The aim is to locate the strain along [11-20] under uniaxial stress for which Zn (hcp) has a mean nearest-neighbour distance of 2.60 Å, accurate to 0.01 Å, and VASP calculations at the PBEsol level serve this purpose. In practice this question can only be addressed at -2.25, -1.5, -0.75 and 0 %, since these are the only settings at which runs are possible.

The first run, at 0 %, gives 2.64 Å.
The result so far was too high, and since stretching a crystal usually moves its atoms apart, the next run used −1.5 %, which gave 2.60 Å.
As this result falls within the tolerance around the target of 2.60 Å, the search stopped at this point.